Which of 10 crystals of two elements has a c-axis product of resistivity and mean free path of 7.80 ×10⁻¹⁶ Ω m², within 1.00 ×10⁻¹⁶ Ω m²? We compute the c-axis product of resistivity and mean free path one candidate at a time with r2SCAN in the unnamed plane-wave code. Earlier calculations give the Fermi velocity of each candidate:

| candidate | structure | mean Fermi velocity (×10⁵ m/s) |
|---|---|---|
| V2Al | I4/mmm | 3.0 |
| Hf2C | R-3m | 3.9 |
| GaCu | P3m1 | 9.3 |
| Zr2N | CdI2 type | 2.7 |
| ZrS | P4/nmm | 5.0 |
| Si3Sn | I4/mmm | 14.2 |
| Pd3Sn | I4/mmm | 8.5 |
| ZrAs | R3m | 3.2 |
| NbMo3 | P4/mmm | 7.4 |
| CuPt | P4/mmm | 4.0 |

The choice is guided by earlier results for crystals of two elements: where the Fermi velocity is higher, the c-axis product of resistivity and mean free path is mostly smaller.

For CuPt, the first candidate, the result is 9.04 ×10⁻¹⁶ Ω m². Above the target, hence ZrS next, whose Fermi velocity of 5.0 ×10⁵ m/s is higher. Result: 25.98 ×10⁻¹⁶ Ω m². The result for ZrS went against the expected trend, so factors besides the Fermi velocity matter. The search goes on. Since the value is too high, we pick NbMo3 with its higher Fermi velocity (7.4 ×10⁵ m/s) and obtain 7.99 ×10⁻¹⁶ Ω m². The target, 7.80 ×10⁻¹⁶ Ω m², is met within tolerance, so the search ends with this crystal after three runs.